# Worked solution: matching the band gap of Mg6ZnCdO8 (P2/m) by choice of biaxial strain in the (010) plane

Problem: at which biaxial strain in the (010) plane does the band gap of Mg6ZnCdO8 (P2/m) reach 2.55 eV, within 0.01 eV? I answer this with WC calculations in FLEUR. Before these calculations, I relaxed the crystal structures with r2SCAN. Only the following settings can be computed: 0, +0.5, +1 and +1.5 %.

I start at 0 %, which gives 2.73 eV. Starting from the extreme setting gave a value that is too high, so I move inward to +0.5 %. The result is 2.69 eV.

The last step went the right way but not far enough, so I go on to +1 %. It gives 2.62 eV. From the last two points, a straight line gives roughly +1.50 %. The closest setting I can use is +1.5 %, and it gives 2.55 eV. With this I have met the target of 2.55 eV after four runs.